Finding the right bulk modulus among crystals that contain carbon

To find which of 15 crystals that contain carbon reached a bulk modulus of 68 GPa, within 6 GPa, candidates were calculated singly with PET-MAD-S 1.6 in UPET 0.3.1. For each candidate, the formation energy was known from previous calculations. These values are collected in the following table.

```
candidate    structure  formation energy (eV/atom)
Hf2TiC2N          I4mm                     −1.4140
V2PC            P4/mmm                     −0.2408
NbVSiC             R3m                     −0.4923
Zr6AlSiC4        P-6m2                     −0.9200
Zr2Si3C5           R3m                     −0.0893
Zr2Ta4WC7           Cm                     −0.7167
Si2GeSn2C3          Cm                      0.5828
GeSnPb2C2         P3m1                      1.0273
Nb3GeSnC3           Pm                      0.2936
SrTaNb2C6           Cm                     −0.0465
ZrNbRuC          P-6m2                     −0.5028
TiSiC2             R3m                     −0.2248
VSbC2           P6_3mc                      0.6955
Si7Ge2Sn3C2         Cm                      0.3309
TiVC2            P-4m2                     −0.2411
```

The choice of candidates drew on a pattern seen earlier in crystals that contain carbon: where the formation energy was higher, the bulk modulus was mostly lower.

The search began with Zr6AlSiC4, which gave 150 GPa. That was too high, so the next candidate had a higher formation energy: SrTaNb2C6, with −0.0465 eV/atom. It gave 169 GPa. The value for SrTaNb2C6 ended up further from the target, so the formation energy evidently did not settle everything. The search proceeded. Since the value was above the target, GeSnPb2C2 was tried next, with a higher formation energy of 1.0273 eV/atom. The result was 66 GPa. This crystal met the target, and the search ended there.